From a set of 10 films with (110) faces, a crystal with a minimum direct gap of 3.2 eV is sought, with a tolerance of 0.1 eV. The minimum direct gap is computed for one candidate at a time using r2SCAN in the unnamed code. The table below lists the previously calculated mean nearest-neighbour distance for each of the candidates.

| candidate | crystal structure | film | mean nearest-neighbour distance (Å) |
|---|---|---|---|
| KNaSe(110) | half-Heusler | 5.2 Å | 2.9695 |
| SiO2(110) | rutile | 14.8 Å | 1.7341 |
| TiO2(110) | C2/m | 10.6 Å | 1.8237 |
| ScN(110) | zinc blende | 5.1 Å | 2.0363 |
| Mg2C(110) | antifluorite | 11.5 Å | 2.2887 |
| BN(110) | zinc blende | 11.5 Å | 1.5278 |
| Cd2Ge2As3N(110) | – | 8 Å, N at the surface | 2.2102 |
| GaInP2(110) | Pmn2_1 | 7.1 Å | 2.4208 |
| AgCl(110) | rock salt | 15.4 Å | 2.7097 |
| InSb(110) | zinc blende | 7.0 Å | 2.8333 |

For films with (110) faces, previous results indicate that the minimum direct gap is mostly smaller where the mean nearest-neighbour distance is larger. The next candidate is chosen on this basis. For ScN(110), the first crystal considered, the calculation gives 1.8 eV. Since the result falls short of the target, the next candidate should have a smaller mean nearest-neighbour distance. BN(110), at 1.5278 Å, is selected and yields 3.6 eV. On a linear estimate from the last two results, the target corresponds to a mean nearest-neighbour distance of about 1.6408 Å. The candidate nearest to this is SiO2(110), at 1.7341 Å, and the calculation gives 4.8 eV. Contrary to expectation, the result for SiO2(110) is further from the target. The mean nearest-neighbour distance alone does not account for the behaviour, and the search continues. Since the result exceeds the target, the next candidate should have a larger mean nearest-neighbour distance. TiO2(110), at 1.8237 Å, is selected and yields 3.2 eV. This is the crystal that was sought, and the search concludes here.